Which pressure brings the volume per atom of BaTiO3 (P4mm) to a set value?

Which pressure gives BaTiO3 (P4mm) a volume per atom of 12.82 Å³, to within 0.04 Å³? Runs with PBE in GPAW settle the question. You can run the calculation only at 0, 2.5, 5 and 7.5 GPa.

A first calculation at 0 GPa gives 13.43 Å³. So far the result is too high. We know that pressure lowers the volume per atom. This tells us which side to search, and the next run uses 5 GPa, which gives 12.84 Å³. The value is within the tolerance, and the search ends after two runs.